## Searching among crystals that contain gallium for a target band gap

Out of 10 crystals that contain gallium, I looked for one with a band gap of 3.2 eV, within 0.1 eV. Each candidate was calculated in turn using G0W0@PBEsol in VASP. The crystal structures had already been relaxed with PBEsol before these calculations were done.

The mean atomic mass was already available for all the candidates and is listed below.

```json
[
  {"candidate": "Sc2GaInO6", "structure": "P-6m2", "mean atomic mass (u)": 37},
  {"candidate": "GaAl3As4", "structure": "P-43m", "mean atomic mass (u)": 56},
  {"candidate": "AlGa3P4", "structure": "P-4m2", "mean atomic mass (u)": 45},
  {"candidate": "GaN", "structure": "wurtzite", "mean atomic mass (u)": 42},
  {"candidate": "Ga2InN3", "structure": "P-3m1", "mean atomic mass (u)": 49},
  {"candidate": "Al4GaAs2P3", "structure": "P1", "mean atomic mass (u)": 42},
  {"candidate": "Y2AlGaO6", "structure": "R-3", "mean atomic mass (u)": 37},
  {"candidate": "ScGaN2", "structure": "R-3m", "mean atomic mass (u)": 36},
  {"candidate": "GaAlN2", "structure": "R3m", "mean atomic mass (u)": 31},
  {"candidate": "Ga4As3P", "structure": "P-43m", "mean atomic mass (u)": 67}
]
```

Previous results indicate that, for crystals that contain gallium, those with a higher mean atomic mass tend to have a smaller band gap. I used this to select the candidates. For the first candidate, GaAlN2, the band gap is 4.1 eV. As this is too high, a crystal with a higher mean atomic mass was needed, and Sc2GaInO6, at 37 u, gives 3.9 eV. Based on a straight line through the last two results, the mean atomic mass needed is about 58 u. The closest remaining candidate is GaAl3As4 (56 u), giving 1.8 eV. As this is too low, a crystal with a lower mean atomic mass was needed, and Ga2InN3, at 49 u, gives 1.2 eV. For Ga2InN3 the value went the wrong way, which shows that the mean atomic mass does not decide everything. The search carries on from here. Since the result is too low, I moved to GaN, whose mean atomic mass is lower at 42 u, and this gives 3.2 eV. As this falls within the tolerance, this crystal is the one sought, and no further crystals were examined.